**Which of the crystals of space group R32 reaches the wanted longitudinal speed of sound**

The goal is to find, among 10 crystals of space group R32, one with a longitudinal speed of sound of 3.444 km/s ± 0.090 km/s. Each candidate is calculated with MACE-MPA-0 in MACE.

Known values of volume per atom from earlier calculations are collected here for all candidates.

\begin{tabular}{lr}
\hline
candidate & volume per atom (Å³) \\
\hline
Ta3C2N & 11.426 \\
GaInSe3 & 24.319 \\
PtMo2 & 15.259 \\
AlIn3O6 & 11.987 \\
NaSr6LiIr2O12 & 14.317 \\
ZrCdO3 & 13.909 \\
LiCuBi2O6 & 13.335 \\
Ta2CuHgO6 & 12.340 \\
GaInS3 & 20.689 \\
PtRh5B6 & 10.313 \\
\hline
\end{tabular}

The choice of candidate follows a trend seen in earlier results for crystals of space group R32: a larger volume per atom mostly comes with a lower longitudinal speed of sound.

For PtRh5B6, the first candidate, the calculated longitudinal speed of sound is 6.304 km/s. Above the target, so the search turns to a larger volume per atom. GaInSe3, at 24.319 Å³, yields 3.423 km/s. It is the crystal that was looked for, found after two runs.